Matching a chosen band gap within crystals of space group Pm

A band gap of 2.6 eV, to within 0.1 eV, is wanted from among 11 crystals of space group Pm. The band gap is worked out in GPAW 26.7.0 with GLLB-SC, one crystal at a time. Geometries come from an earlier relaxation with PBE. Known in advance for every candidate is its mean atomic mass, given here.

```json
[
  {"candidate": "SiGeSnN4", "mean atomic mass (u)": 39.4},
  {"candidate": "MgZn2CdTe4", "mean atomic mass (u)": 97.2},
  {"candidate": "HfSi2Ge2SnN8", "mean atomic mass (u)": 43.6},
  {"candidate": "Al2Ga3In3N8", "mean atomic mass (u)": 45.0},
  {"candidate": "GeSnTe2", "mean atomic mass (u)": 111.6},
  {"candidate": "ScGa2BAs4", "mean atomic mass (u)": 61.9},
  {"candidate": "Zn2Pb4Te5Se", "mean atomic mass (u)": 139.7},
  {"candidate": "SiGe3Sn2N8", "mean atomic mass (u)": 42.5},
  {"candidate": "ZrSi2N4", "mean atomic mass (u)": 29.1},
  {"candidate": "Cd3HgSe4", "mean atomic mass (u)": 106.7},
  {"candidate": "ZnCd3Se3S", "mean atomic mass (u)": 83.9}
]
```

For crystals of space group Pm, earlier results link a higher mean atomic mass with a smaller band gap in most cases. That trend steers the choice of candidate.

1. The search starts with Zn2Pb4Te5Se, whose band gap comes out at 1.3 eV.
2. Below the target, so the search moves to a lower mean atomic mass. MgZn2CdTe4, with 97.2 u, gives 1.7 eV.
3. That is too low, so next comes a crystal with a lower mean atomic mass: ScGa2BAs4, at 61.9 u. It gives 0.6 eV.
4. This breaks the rule of thumb, as ScGa2BAs4 lies further from the target. Mean atomic mass is not everything, so the search carries on. Since the value is too low, ZrSi2N4 is chosen for its lower mean atomic mass of 29.1 u. Its result is 4.0 eV.
5. A straight line through the last two results puts the target at a mean atomic mass of about 42.6 u. Of those left, SiGe3Sn2N8 comes nearest (42.5 u) and gives 2.5 eV.

That result meets the target of 2.6 eV, and the search stops after five runs.